# Determination of the pressure at which Ba2TiSnO6 (Fm-3m) attains a specified lattice parameter a

The aim is a lattice parameter a of 8.003 Å (tolerance 0.006 Å) for Ba2TiSnO6 (Fm-3m), to be reached by adjusting the pressure. All runs are carried out with LAMMPS 22 Jul 2025 at the rigid-ion Morse level. No settings other than 0, 2, 4, 6 and 8 GPa are available for runs.

Starting at 0 GPa, the calculation yields 8.123 Å.

So far the value is too high. It is known that pressure usually shortens the lattice parameters, and the search is therefore moved to 2 GPa, where 8.090 Å results.

The last two runs, joined by a straight line, put the target at roughly 7.3 GPa. The run is made at 8 GPa, the nearest available setting, and gives 8.001 Å.

Agreement with the target within the tolerance is reached, and the search is closed, three runs having been made.